### Finding the biaxial strain in the (001) plane that gives ZrHf3O8 (Pmm2) a target band gap

The target is a band gap of 4.116 eV for ZrHf3O8 (Pmm2), with a tolerance of 0.020 eV. We vary the biaxial strain in the (001) plane and compute each setting with PBE in VASP 6.6.1. Runs are possible only at -1.6, -0.8, 0, +0.8 and +1.6 %, and the search therefore stays within this set.

We start at 0 % and obtain 4.425 eV. The result exceeds the target. We test +1.6 % to learn which way the value moves and get 4.113 eV. With 4.113 eV at +1.6 %, we reach the target of 4.116 eV. We stop after two runs. We interpolate between the runs and find 4.116 eV at about +1.585 %.